## A target Debye temperature among crystals that contain phosphorus

Here the target is a Debye temperature of 238.2 K, within 10.0 K. There are 12 crystals that contain phosphorus to choose from. We work through them one at a time with MACE-MPA-0 in MACE 0.3.16.

We start from known values. Earlier calculations give the mean nearest-neighbour distance listed here for each candidate.

<table>
<tr><th>candidate</th><th>structure</th><th>mean nearest-neighbour distance (Å)</th></tr>
<tr><td>Ga2BP3</td><td>P3m1</td><td>2.1804</td></tr>
<tr><td>Al8As7P</td><td>Cm</td><td>2.4509</td></tr>
<tr><td>Al3P2N</td><td>Imm2</td><td>2.0829</td></tr>
<tr><td>Ge2PNO</td><td>Cc</td><td>1.9272</td></tr>
<tr><td>Al4AsP3</td><td>I-42m</td><td>2.3891</td></tr>
<tr><td>Mg2PCl</td><td>R3m</td><td>2.4571</td></tr>
<tr><td>Al8Bi3Sb3P2</td><td>P3m1</td><td>2.6104</td></tr>
<tr><td>GaIn4As2P3</td><td>R3m</td><td>2.5701</td></tr>
<tr><td>MgIn2SbP</td><td>P6_3mc</td><td>2.7740</td></tr>
<tr><td>MgSiAsP</td><td>I2_12_12_1</td><td>2.3707</td></tr>
<tr><td>LiPTeO6</td><td>Imma</td><td>1.8153</td></tr>
<tr><td>Zn3AsP</td><td>Cmme</td><td>2.4898</td></tr>
</table>

Earlier results for crystals that contain phosphorus show a pattern. Those with a larger mean nearest-neighbour distance mostly have a lower Debye temperature. This guides our choice.

We begin with GaIn4As2P3. It gives 257.6 K. That is too high. So we pick a crystal with a larger mean nearest-neighbour distance: Al8Bi3Sb3P2, whose mean nearest-neighbour distance is 2.6104 Å. It gives 230.7 K. This crystal meets the target of 238.2 K. The search is complete.